The target was a density of 4.0 g/cm³, within 0.3 g/cm³, among 12 crystals of the Cu3Au type that contain tellurium. Calculations used PBE in VASP, one candidate at a time.

The candidates and their known mean atomic masses are listed below.

```
candidate  mean atomic mass (u)
SnTe3                       125
RhTe3                       121
Sn3Te                       121
PTe3                        103
SiTe3                       103
Sr3Te                        98
Si3Te                        53
Pt3Te                       178
Al3Te                        52
Rh3Te                       109
Mg3Te                        50
PtTe3                       144
```

The search drew on earlier results for crystals of the Cu3Au type that contain tellurium, in which a higher mean atomic mass mostly coincided with a higher density.

Candidate 1, PtTe3, gave a density of 9.7 g/cm³.

Above target, so the search moved to a lower mean atomic mass: PTe3 (103 u) gave 6.9 g/cm³.

A straight line through the two latest results set the target near a mean atomic mass of 61 u, so Si3Te, at 53 u, was calculated next. It gave 4.6 g/cm³.

Too high. A lower mean atomic mass was sought, and Mg3Te, at 50 u, gave 3.4 g/cm³.

Below target, so the search moved to a higher mean atomic mass: Al3Te (52 u) gave 4.2 g/cm³.

It matched 4.0 g/cm³ within the tolerance, which identified it as the crystal looked for. The search took five runs.